**Log: lattice parameter a of TaC (rock salt) as a function of pressure**

Target for TaC (rock salt): a lattice parameter a of 4.429 Å, within 0.002 Å. I change the pressure and calculate each setting with PET-OMAD-S in UPET. The settings open to me are 0, 2, 4, 6 and 8 GPa, and nothing else.

At 6 GPa the result is 4.412 Å.

The current value is too low, and pressure usually shortens the lattice parameters. That points me to 4 GPa, which came out at 4.421 Å.

A straight line through the last two runs reaches the target at about 2.2 GPa. The nearest setting available is 2 GPa, which gives 4.430 Å.

That matches 4.429 Å within tolerance. Done.